Which of the crystals that contain sulfur has the minimum direct gap we need

The question was which of 13 crystals that contain sulfur has a minimum direct gap of 0.887 eV, to within 0.100 eV. I calculated the minimum direct gap for one candidate at a time with GLLB-SC in GPAW. For the geometries, I used structures that had been relaxed with r2SCAN beforehand.

The mean atomic mass of each candidate, which was already available, is shown in the table that follows.

| candidate | mean atomic mass (u) |
|---|---|
| PbS (rock salt) | 119.6 |
| Cd3Te2S (Cm) | 104.1 |
| Mg2ZnHgTe3S (Pmm2) | 91.2 |
| Sn2SeS3 (Imm2) | 68.8 |
| CaAlInTe2S2 (C2) | 71.6 |
| Zn3SeS2 (Imm2) | 56.5 |
| Cd4TeSeS2 (Amm2) | 90.0 |
| Pb2SeS (P4/nmm) | 131.4 |
| TiSn3Se2S6 (C2) | 62.9 |
| Cd3TeSeS (Imm2) | 96.0 |
| Zn2BeSeS2 (Imm2) | 47.1 |
| Zn5HgS6 (P3m1) | 60.0 |
| SiGeSn2Se4S4 (C2) | 65.2 |

I chose candidates with one trend in mind: in earlier results for crystals that contain sulfur, those with a higher mean atomic mass tend to have a smaller minimum direct gap.

For Mg2ZnHgTe3S, the first candidate, the minimum direct gap came out as 1.442 eV. With the result too high, I turned to Cd3Te2S, which has a higher mean atomic mass (104.1 u), and obtained 0.899 eV. This crystal fits the target, so no further candidates needed checking.